Finding the strain along [0001] under uniaxial stress that gives Si2GeC (P3m1) a chosen volume per atom

We searched for the strain along [0001] under uniaxial stress that gave Si2GeC (P3m1) a volume per atom of 15.291 Å³, within 0.005 Å³. The calculations used PET-OMat-S in UPET. The answer had to come from runs at -3.6, -2.4, -1.2 and 0 %. Those were the only settings allowed.

First we tried -2.4 %. That gave 15.233 Å³.

So far the result was too low. It is known that stretching a crystal usually gives it more volume. That pointed to 0 % as the next setting. The run gave 15.290 Å³.

This was within the tolerance. The search stopped.